# A target Debye temperature among crystals that contain antimony

Which of 11 crystals that contain antimony has a Debye temperature of 421.21 K, within 10.00 K? Candidates are calculated one at a time, using PBE in the unnamed plane-wave code. Known values of the mean nearest-neighbour distance, from earlier calculations, are as follows:

| candidate | structure | mean nearest-neighbour distance (Å) |
|---|---|---|
| Y2BiSb | P4/mmm | 3.13 |
| Y4NiPt3Sb4 | P-43m | 2.81 |
| Sr2GaSbO6 | P4/mmm | 2.12 |
| KSbS2 | R-3m | 2.91 |
| Al4SbAs2P | Cm | 2.46 |
| AlGa3Sb4 | P-4m2 | 2.69 |
| B4SbAs2P | Pmm2 | 2.05 |
| Na3SbSe3S | R3m | 2.62 |
| Al2SbAs | R3m | 2.54 |
| GaPb2SbO6 | P4/mmm | 2.13 |
| GaSb | zinc blende | 2.69 |

Earlier results cover crystals that contain antimony. In these, the Debye temperature is mostly lower where the mean nearest-neighbour distance is larger. The search uses this as a guide.

1. Candidate one is Sr2GaSbO6. Result: 543.08 K.
2. The value lies above the target. A candidate with a larger mean nearest-neighbour distance is needed. Al4SbAs2P, at 2.46 Å, gives 375.22 K.
3. This undershoots. The search turns to GaPb2SbO6, whose mean nearest-neighbour distance is smaller at 2.13 Å. The result is 401.02 K.

The target of 421.21 K was not reached. The results point to a mean nearest-neighbour distance between 2.12 Å and 2.13 Å for the wanted crystal. This follows from the rule that guided the search. No untried candidate has a mean nearest-neighbour distance in that window. The best result was 401.02 K, for GaPb2SbO6.